Which biaxial strain in the (0001) plane gives CaGa2P2 (P6_3/mmc) a minimum direct gap of 0.79 eV? We accept any result within 0.03 eV. To find out, we run r2SCAN+D4 calculations in VASP 6.6.1. Keep in mind how the structures were prepared. They were relaxed earlier with PBE. Keep in mind that only a few settings are available. They are 0, +0.8, +1.6 and +2.4 %.

We begin at 0 %. The first run gives 1.14 eV. The first run sat at one end of the range of settings, and its result came out too high. That leaves settings on one side only. The next run, at +0.8 %, gives 0.95 eV. The last two runs define a straight line. That line hits the target near +1.47 %. We run at +1.6 %, the nearest setting, and obtain 0.77 eV. This result is within the tolerance. No more runs are needed.